This search looks for the strain along [001] under uniaxial stress that brings the mean nearest-neighbour distance of Fe2Ni9Pt (Cmmm) to 2.4765 Å, to within 0.0010 Å, using EAM in LAMMPS. Because runs can only be performed at -1.5, 0, +1.5 and +3 %, the question comes down to choosing among these settings.

To begin with, a run at 0 % gives 2.4733 Å.
Too low, then. With just one result there is no telling which way to turn, so the search tries +3 % next and obtains 2.4470 Å.
The step took the value further from the target. Trying the other side, at -1.5 %, gives 2.4770 Å.
This is within the tolerance of the target value, so no further runs are needed.